**Worked example: the biaxial strain in the (0001) plane at which TaMn2 (P6_3/mmc) reaches a given strain normal to the plane**

For TaMn2 (P6_3/mmc) we seek the biaxial strain in the (0001) plane that brings its strain normal to the plane to -0.85 %, allowing a tolerance of 0.20 %. The calculations are run with PBEsol in VASP 6.6.1. Runs are available at -1.6, -0.8, +0.8 and +1.6 % only, so the answer must be sought among these settings.

We begin at -1.6 % and obtain 1.65 %. As the current value is too high and a crystal that is stretched in a plane usually gets thinner across it, the search moves to -0.8 %. This gives 0.79 %. From a linear estimate, about +0.73 % should hit the target. The closest available setting is +0.8 %, and its result is -0.72 %. This lies within the tolerance, so we are finished after three runs.